Which share of Se replaced by Te brings the formation energy of GeSn2Se6 (single layer) to -0.16 eV/atom, within 0.01 eV/atom? Calculations with PBE, carried out in VASP 6.6.1, settle this. The available runs are limited to 0, 33.3, 50, 83.3 and 100 %.

Starting at 50 %, we obtain -0.10 eV/atom. The result lies above the target. A single run cannot reveal the trend, so the next run is at 0 %. The value there is -0.25 eV/atom.

The last two runs define a straight line. It meets the target at roughly 30 %, so the next run is at 33.3 %. The value is -0.16 eV/atom. This value is close enough to the target of -0.16 eV/atom. No further run is needed.